**The strain along [110] under uniaxial stress at which AlGaCo2 (P4/mmm) reaches the mean nearest-neighbour distance I was after**

My question here is simple: what strain along [110] under uniaxial stress brings the mean nearest-neighbour distance of AlGaCo2 (P4/mmm) to 2.473 Å, give or take 0.001 Å? To find out, I ran PBE calculations in CP2K 2026.2. The settings available to me were limited to 0, +1, +2 and +3 %.

I began with +1 %, which gives 2.480 Å. The value is above the target. With only one point I cannot yet tell the direction, so my second run is at +2 %, giving 2.476 Å. Fitting a straight line to the last two runs points to about +2.8 %. The nearest setting, +3 %, gives 2.472 Å. That result lies within the tolerance, so three runs were all it took.

The table below lists every run I have just described, in the order in which I carried them out.

| strain (%) | mean nearest-neighbour distance (Å) |
|---|---|
| 1 | 2.480 |
| 2 | 2.476 |
| 3 | 2.472 |